## Target effective electron mass of BaCaTi2O6 (Pm) and the pressure that yields it

The aim is to find the pressure that brings the effective electron mass of BaCaTi2O6 (Pm) to 0.665 mₑ, within 0.010 mₑ. We answer this with PW91 in SIESTA. The available settings are limited to 0, 4, 8 and 12 GPa.

The search begins at 0 GPa, which gives 0.752 mₑ. The result at the extreme setting exceeds the target, which leaves settings on a single side. Of these, 4 GPa is the next to run, and it returns 0.667 mₑ. This value is within the tolerance, which ends the search.